For Nb2VN3 (C2/m), the goal is a density of 7.58 g/cm³ within 0.02 g/cm³, and PBEsol calculations in VASP 6.6.1 are used to find the biaxial strain in the (001) plane that achieves it. Only the settings 0, +1, +2 and +3 % were available for the calculations, and any answer must be drawn from them.

The first run, at +2 %, gives 7.68 g/cm³.

The value so far was too high. Because stretching a crystal usually lowers its density, the next run used +3 %, which gave 7.58 g/cm³.

At +3 %, the value of 7.58 g/cm³ satisfies the target of 7.58 g/cm³, which completes the search in two runs.